### Finding the right biaxial strain in the (11-20) plane for a chosen volume per atom in GaInO3 (R3c)

We look for the biaxial strain in the (11-20) plane that gives GaInO3 (R3c) a volume per atom of 11.866 Å³, within 0.040 Å³. Each run is a PW91 calculation in SIESTA. Runs were possible at a fixed set of settings only. These were -3, -1.5, 0, +1.5 and +3 %.

We start at 0 %. The result is 11.636 Å³. The current value is too low. Here the physics helps, since stretching a crystal usually gives it more volume. The next setting is therefore +1.5 %. It gives 11.851 Å³. This is close enough to the target of 11.866 Å³. The search stops after two runs.